Suppose we need the ionisation energy of Ge (P6_3/mmc) to be 4.441 eV, within 0.030 eV. We find the thickness of a hydrogen-capped film with (10-10) faces that achieves this by calculating with LDA in GPAW 26.7.0 at one setting after another. Keep in mind that a different method, r2SCAN, was used to relax the crystal structures before these calculations were done. Only a fixed set of settings is available for the runs, namely 3.5, 6.9, 10.4 and 13.9 Å.

At 13.9 Å, the starting point, the calculation yields 4.210 eV. We started at the edge of the range of settings. That result was too low, which left only the settings on one side as candidates. Of these, 10.4 Å came next, with a result of 4.292 eV. We are closer but not there yet. Continuing in the same direction to 3.5 Å, we find 4.820 eV. At 3.5 Å we were on one side of the target and at 10.4 Å on the other. The next run, at 6.9 Å, sits between the two and gives 4.456 eV. That is close enough to the target of 4.441 eV, and no further runs were needed. In total the search took four runs.